# Screening crystals of space group R-3m for a chosen Young's modulus

This search covers 10 crystals of space group R-3m. The target is a Young's modulus of 80 GPa, within 10 GPa, and each candidate gets its own PET-MAD-S 1.6+D3(BJ) run in UPET 0.3.1.

The table lists the mean nearest-neighbour distance of each candidate from earlier calculations.

```
candidate  mean nearest-neighbour distance (Å)
BP                                        1.86
YSc3Al4N8                                 2.11
NaYF4                                     2.25
RbYF4                                     2.31
SrCaI2F2                                  2.78
ZnGeN2                                    2.07
Sb2Te3                                    3.02
KLuS2                                     2.80
LiSbBr4                                   2.83
Si3Ge3N8                                  1.87
```

Among crystals of space group R-3m, mean nearest-neighbour distance and Young's modulus mostly move in opposite directions: a larger mean nearest-neighbour distance tends to mean a lower Young's modulus. This guides our choice. We start with Sb2Te3, which gives 45 GPa. That falls short. A smaller mean nearest-neighbour distance should help, so we take KLuS2 with 2.80 Å. It yields 84 GPa. This crystal fits, and the search is done after two runs.